Finding a crystal with the right effective hole mass among crystals of three elements

Our goal is to find, among 13 crystals of three elements, a crystal with an effective hole mass of 0.506 mₑ, to within 0.070 mₑ. The effective hole mass is calculated with PBEsol in VASP, one candidate at a time. From earlier calculations, we already know the band gap of each candidate:

```
candidate         structure  band gap (eV)
MgWO4              I4_1/amd            4.4
Ca2MgO3               P-3m1            3.9
NaSrSb                P-62m            0.9
AlGaH6                 Imma            1.0
CsPbBr3    cubic perovskite            1.4
Al3AsP2              C222_1            1.4
Sc3Ga5N8              I-4m2            2.1
Mg5Cd3Se8              P222            1.7
Ba2IN                  R-3m            1.0
ZrZnBr6                 R-3            1.8
Ca2Zn3O5                R3m            1.2
CsLaO2             P6_3/mmc            2.8
YNbO4                   P-1            3.2
```

Earlier results give a useful rule for crystals of three elements: where the band gap is larger, the effective hole mass is mostly larger as well. We let this guide the choice.

We begin with MgWO4. The calculation gives 3.159 mₑ.

The result exceeds the target, so a smaller band gap is needed. NaSrSb has 0.9 eV and gives 0.243 mₑ.

A straight line through the last two results puts the target at a band gap of about 1.2 eV. Of the crystals left, Ca2Zn3O5 comes closest with 1.2 eV, and it gives 0.991 mₑ.

Too high. AlGaH6, whose band gap is 1.0 eV, is smaller in band gap and gives 0.513 mₑ.

That settles it: this is the crystal we were looking for, found after four runs.